# Among crystals that contain titanium, a crystal with the wanted transverse speed of sound

Among 16 crystals that contain titanium, the aim is to find a crystal with a transverse speed of sound of 2.05 km/s, within 0.10 km/s. The calculations use CHGNet 0.3.0 in the chgnet package and treat one candidate at a time.

The mean atomic mass of each candidate is already known and is listed below.

```
candidate     structure  mean atomic mass (u)
LiTiWO5            Amm2                  39.8
TiRu2PbO6            R3                  55.3
HfTi2NbO8          C2/m                  41.3
Hf2TiNbO8            Cm                  52.1
HfTi2VO8           Pmmm                  37.8
Ca2TiGeO6        P4/mmm                  29.7
La2TiFeO6        P4/mmm                  47.8
SrTiFe2O6        P4/mmm                  34.3
TiTaO4             R-3m                  48.8
TiZn2Ni2SiO8       Imm2                  32.3
TiCuO2             R-3m                  35.9
TiAl2BiO6            R3                  40.7
Ti2FeNiO6            R3                  30.6
Ti2CdNiO6            R3                  36.3
Li2TiTeO6          Pmm2                  28.5
TiO2           P4_2/mnm                  26.6
```

Since earlier results for crystals that contain titanium show that those with a higher mean atomic mass mostly have a lower transverse speed of sound, the mean atomic mass of each candidate offered a guide to where its transverse speed of sound would lie. Starting with TiCuO2, the calculation gives 2.22 km/s. With the value too high, a candidate with a higher mean atomic mass follows. HfTi2VO8, whose mean atomic mass is 37.8 u, gives 3.61 km/s. The result for HfTi2VO8 moved away from the target, against the rule of thumb, so the mean atomic mass is not all that counts. The search continues. With the value too high, a candidate with a higher mean atomic mass follows. TiRu2PbO6, whose mean atomic mass is 55.3 u, gives 1.74 km/s. According to a straight line through the last two results, a mean atomic mass of about 52.4 u should meet the target. The closest of the remaining crystals is Hf2TiNbO8, with 52.1 u, which gives 2.11 km/s. This is the crystal sought, since its result meets the target of 2.05 km/s.